I looked for the biaxial strain in the (0001) plane at which the volume per atom of MgZn5O6 (P31m) hits 12.28 Å³ (tolerance 0.02 Å³), using PBE in VASP 6.6.1. Runs are only available at -2.25, -1.5, -0.75 and 0 %.

First run at 0 %, result 12.37 Å³. Since stretching a crystal usually gives it more volume and the value so far is too high, -0.75 % is the next setting to try. It gives 12.27 Å³. Close enough to 12.28 Å³, so that ends the search after two runs.